# Adjustment of the density of VWO5 (I4mm) by variation of pressure

Calculations with MACE-MPA-0 in MACE were used to establish at which pressure the density of VWO5 (I4mm) comes to 4.27 g/cm³, with a tolerance of 0.02 g/cm³. Runs can be carried out at 0, 3, 6 and 12 GPa and at no other settings.

The first run, at 3 GPa, gave 4.39 g/cm³. Because pressure raises the density, a result that is too high indicates on which side the next setting lies. 0 GPa was therefore run, giving 4.28 g/cm³. With 4.28 g/cm³ at 0 GPa, the target is met, and the search ends after two runs.